This search goes through 12 crystals of space group R-3m that contain oxygen one at a time, calculating the band gap with AM05 in Quantum ESPRESSO, until one reaches 4.165 eV within 0.200 eV. All structures were relaxed with PBEsol before these calculations. The candidates with their known mean atomic mass:

```
candidate  mean atomic mass (u)
CoPtO2                    71.50
CoPdO2                    49.34
LiAlO2                    16.48
ZrHfO4                    55.62
NaLaO2                    48.47
CuRhO2                    49.61
Zr4HfO10                  46.89
NaScO2                    24.99
AlCuO2                    30.63
Mg3ZnO4                   25.29
LaCuO2                    58.61
InAgO2                    63.67
```

The choice is guided by earlier results for crystals of space group R-3m that contain oxygen: in these, a higher mean atomic mass usually comes with a smaller band gap. The search starts with LaCuO2, giving 2.435 eV. That is too low, so next is a crystal with a lower mean atomic mass: Zr4HfO10, at 46.89 u. It gives 3.373 eV. From the last two runs, a linear estimate points to a mean atomic mass of about 36.99 u. AlCuO2, with 30.63 u, is closest among the rest and yields 1.914 eV. The rule of thumb fails for AlCuO2, whose result moved away from the target. Clearly the mean atomic mass is not the whole story, and the search continues. Since the value falls short, we chose LiAlO2, with a lower mean atomic mass of 16.48 u, and obtained 6.366 eV. Linearly, the target should lie at a mean atomic mass of about 23.48 u. The nearest remaining crystal is NaScO2 (24.99 u), which gives 4.054 eV. So NaScO2 is the answer, at 4.054 eV, found in five runs.